Among 11 crystals that contain selenium, we seek one whose minimum direct gap is 2.96 eV, to within 0.07 eV. Runs in the unnamed code with r2SCAN give the minimum direct gap candidate by candidate. A prior relaxation with PBEsol supplies the structures used here. The following list shows the mean atomic mass, known for all candidates.

```
candidate   structure  mean atomic mass (u)
GaCu2BiSe4        I-4                 90.21
GaInCu2Se4        I-4                 78.44
Al2Se3           P6_1                 58.18
Cd2SeS           R-3m                 83.96
Pb4Te2SeS        P2/m                149.38
Cd3Se4           C2/m                 93.30
Zn5TeSe2S2       Imm2                 67.66
Pb3TeSeS         P3m1                143.37
GeSe4C           C2/m                 66.75
Zr4SeO7          Pmm2                 46.32
Zn5Se2S3          R3m                 58.10
```

Earlier results for crystals that contain selenium show a trend: as the mean atomic mass grows, the minimum direct gap mostly falls. This trend steers the choice of the next candidate.

The search begins with Pb4Te2SeS, whose minimum direct gap is 0.73 eV.

The value is too low. Next comes Al2Se3, with a lower mean atomic mass of 58.18 u, and it gives 3.01 eV.

The result matches the target of 2.96 eV within the tolerance. This is the crystal the search looks for.